## LaGaO3 (R-3c): adjusting biaxial strain in the (0001) plane to reach a required band gap

The task is to find the biaxial strain in the (0001) plane at which LaGaO3 (R-3c) has a band gap of 4.646 eV, to within 0.030 eV. Calculations with r2SCAN, run in VASP, are used for this. Structural relaxation preceded the calculations and was done with PBEsol. The setting can take only the values -1.5, -0.75, 0, +0.75 and +1.5 %, and each run uses one of these.

Starting at 0 %, the calculation gives 4.484 eV. The target is higher than this. A second run, at -1.5 %, is needed to see in which direction to proceed, and it gives 4.776 eV.

A straight line through the last two runs reaches the target at about -0.83 %. The nearest available setting is -0.75 %, which gives 4.634 eV. The target is reached at -0.75 %, with 4.634 eV, after three runs in total.